Screening crystals that contain tin by band gap

Among 10 crystals that contain tin, we looked for one with a band gap of 0.35 eV, allowing 0.03 eV, and evaluated the candidates one by one with revPBE in SIESTA 5.4.2. The crystal structures had been relaxed beforehand with r2SCAN.

Below, each candidate is shown with its known mean atomic mass.

| candidate | structure | mean atomic mass (u) |
|---|---|---|
| KScSn2O6 | Amm2 | 42 |
| Si7Ge2Sn | Cm | 46 |
| Nb3Sn | Pm-3n | 99 |
| ZnSnTeSe | Pm | 98 |
| Si4GeSn3 | P2 | 68 |
| BaNaSnBiO6 | F-43m | 58 |
| Si7SnC8 | R3m | 26 |
| InCuAu2Sn | P3m1 | 138 |
| Si14Ge4SnC | P1 | 41 |
| Si9Sn | I-4 | 37 |

In earlier results for crystals that contain tin, the band gap was mostly smaller where the mean atomic mass was higher. The search uses this as a guide. A first calculation for Si4GeSn3 yields a band gap of 0.00 eV. Since the result is too low, we chose Si9Sn, whose mean atomic mass is lower at 37 u, and obtained 0.64 eV. The last two results, taken on a straight line, call for a mean atomic mass near 51 u, and the best match remaining, Si7Ge2Sn with 46 u, gives 0.35 eV. At 0.35 eV, Si7Ge2Sn meets the target, which completes the search.